### Finding the pressure that gives HfSnSe2S2 (Pm) a set mean nearest-neighbour distance

VASP 6.6.1 calculations with PBE+D3(BJ) guide the search. The target is a mean nearest-neighbour distance of 2.589 Å for HfSnSe2S2 (Pm), within 0.001 Å. We vary the pressure. We can run the calculation only at 0, 1, 2, 3 and 4 GPa.

We start at 3 GPa. The result is 2.573 Å. Our current result is too low. Because pressure usually brings the atoms closer together, we choose 2 GPa next. That run gives 2.578 Å. The last two runs give a linear estimate of about -0.2 GPa. We choose 0 GPa, the closest setting, and find 2.589 Å. At 0 GPa we get 2.589 Å. That meets the target, after three runs in total.

Read the table from top to bottom to follow the runs as they happened.

```
pressure (GPa)  mean nearest-neighbour distance (Å)
3                                             2.573
2                                             2.578
0                                             2.589
```